The question was what strain along [1-100] under uniaxial stress brings the volume per atom of Al2PN (R3m) to 15.086 Å³, give or take 0.010 Å³. I searched for the answer with PBEsol in SIESTA 5.4.2. Of all the settings, only -1, 0, +1 and +2 % are open to me for runs.

I began with 0 %, which gave 15.155 Å³. The last result was too high, and since stretching a crystal usually gives it more volume, −1 % was the sensible next setting. That run gave 15.086 Å³. This is close enough to 15.086 Å³, and the search ended with that run.